Pressure as a route to a target band gap in Na2MgC2O6 (R-3)

Task: find the pressure that gives Na2MgC2O6 (R-3) a band gap of 4.57 eV, within 0.01 eV. The answer comes from PBE calculations done in CP2K. The search is limited to the settings 0, 2.5, 5 and 7.5 GPa, since runs are possible there and nowhere else.

The first run, at 2.5 GPa, gives 4.50 eV. That is too low. One run does not show which way to go, so a second run is made at 0 GPa. It gives 4.45 eV. By a linear estimate from the last two runs, the target lies at about 6.0 GPa. The next run uses the nearest setting, 5 GPa, and gives 4.54 eV. A straight line through the last two runs reaches the target at about 6.7 GPa. The nearest available setting is 7.5 GPa, which gives 4.57 eV. This is within the tolerance, and the search ends after four runs.